Which pressure gives Mg3Sb2 (P-3m1) a mean nearest-neighbour distance of 2.8375 Å, within 0.0030 Å? This is found by calculation, with revTPSS in VASP. The available settings are 0, 1, 2, 3 and 4 GPa, and no others.

A first run is made at 0 GPa. It gives 2.8863 Å. The value so far is too high. Since pressure usually brings the atoms closer together, the next setting is 1 GPa, on the side this points to. It gives 2.8686 Å. The last two runs, joined by a straight line, point to about 2.8 GPa. The run is made at 3 GPa, the nearest setting, and gives 2.8371 Å. This lies close enough to the target of 2.8375 Å, and the search stops after three runs.